The task is to find the pressure at which the lattice parameter a of TlBi (CsCl type) reaches 3.847 Å, within 0.002 Å. Calculations with PBEsol in GPAW answer this. Calculations are available only at 0, 0.5, 1 and 1.5 GPa.

The first run is at 0 GPa. It gives 3.885 Å.

A result that is too high calls for a change of setting. The change is chosen because pressure usually shortens the lattice parameters. 0.5 GPa is taken next. It yields 3.872 Å.

A linear estimate from the last two runs puts the target near 1.46 GPa. The closest setting that can be used is 1.5 GPa. The run there gives 3.846 Å.

This is within the tolerance. The search ends here.